### Selecting from crystals that contain barium by elastic constant C12

We are given 10 crystals that contain barium. We look for one whose elastic constant C12 equals 86.42 GPa to within 2.00 GPa. Each candidate is calculated separately with SevenNet-l3i5 in SevenNet.

We already know the formation energy for every candidate from earlier calculations. They are collected in the following table.

| candidate | structure | formation energy (eV/atom) |
|---|---|---|
| Ba2TiSnO6 | Fm-3m | -2.65 |
| Ba3PbO | Pm-3m | -1.40 |
| BaFe2AsP | I4mm | -0.73 |
| BaCaSn2O6 | P4/mmm | -2.12 |
| Ba2TiTaO6 | P4/mmm | -3.01 |
| BaSrTi2S6 | P4/mmm | -1.58 |
| Ba2CoNiSe4 | P4mm | -1.12 |
| Ba2SrZr2Nb2O12 | R-3m | -2.98 |
| BaCaW2S6 | P4/mmm | -0.81 |
| BaSiO3 | cubic perovskite | -2.43 |

Earlier results give us a guide for crystals that contain barium. In them, the formation energy and the elastic constant C12 mostly move in opposite directions. So a higher formation energy points to a lower elastic constant C12. The first candidate is Ba2TiTaO6. Its elastic constant C12 comes out as 99.74 GPa. The last result lies above the target. We pick Ba2TiSnO6, since its formation energy of -2.65 eV/atom is higher. Its result is 95.79 GPa. From the last two points, a straight line predicts a formation energy of roughly -1.80 eV/atom. The nearest remaining crystal is BaSrTi2S6, with -1.58 eV/atom. It yields 55.84 GPa. We draw a straight line through the last two results. It reaches the target near a formation energy of -2.40 eV/atom. The closest candidate left is BaSiO3 (-2.43 eV/atom), which gives 170.19 GPa. Too high. Next comes BaCaSn2O6, with a higher formation energy of -2.12 eV/atom. It yields 86.27 GPa. That is close enough to 86.42 GPa. This crystal is our answer.